## Progress report: biaxial strain in the (100) plane and the minimum direct gap of Pb3TeSe2 (C2/c)

My target is a minimum direct gap of 0.86 eV for Pb3TeSe2 (C2/c), with a tolerance of 0.01 eV. I vary the biaxial strain in the (100) plane and calculate each setting with HSE06@PBE in GPAW. For the structures I used geometries previously relaxed with PBE. My runs are restricted to -2.4, -1.6, -0.8 and 0 %.

I started at 0 %, which gives 0.89 eV.

Since the first value, taken at one end of the available settings, was too high, the remaining candidates all lie on a single side. Next comes -0.8 %, and it gives 0.86 eV. That is close enough to the target of 0.86 eV, and the search ends here.